**Identification of a crystal with a target formation energy among crystals that contain magnesium**

Calculations with LDA in VASP 6.6.1 are used to search 8 crystals that contain magnesium for one with a formation energy of -0.97 eV/atom, within 0.06 eV/atom. Only one candidate is calculated at a time.

The mean nearest-neighbour distance of each candidate is known from earlier calculations and is listed in the table below.

| candidate | structure | mean nearest-neighbour distance (Å) |
|---|---|---|
| MgSiN2 | I-42d | 1.828 |
| MgCd4Te2S3 | I4mm | 2.627 |
| MgAg2 | cubic Laves | 2.834 |
| MgZnCd4Se6 | Pm | 2.528 |
| TmMg | CsCl type | 3.230 |
| MgGe2SnO7 | C2 | 1.817 |
| Mg2Zn3CdSe6 | P31m | 2.454 |
| Mg4P2Se | P4/mmm | 2.601 |

Among crystals that contain magnesium, a larger mean nearest-neighbour distance has mostly been found to go with a higher formation energy. The choice of candidates is guided accordingly.

MgSiN2 is calculated first. The result is -1.49 eV/atom.

As the result is too low, MgZnCd4Se6 is taken next, its mean nearest-neighbour distance of 2.528 Å being larger. The calculation gives -0.67 eV/atom.

Since the result exceeds the target, the next candidate should have a smaller mean nearest-neighbour distance. Mg2Zn3CdSe6 is chosen (2.454 Å), and -0.81 eV/atom is obtained.

On the basis of the results obtained and the rule used to guide the search, the required crystal is expected to have a mean nearest-neighbour distance between 1.828 Å and 2.454 Å. None of the candidates not yet calculated falls within this interval. The closest value found is that of Mg2Zn3CdSe6, -0.81 eV/atom, and the search is therefore ended after three runs.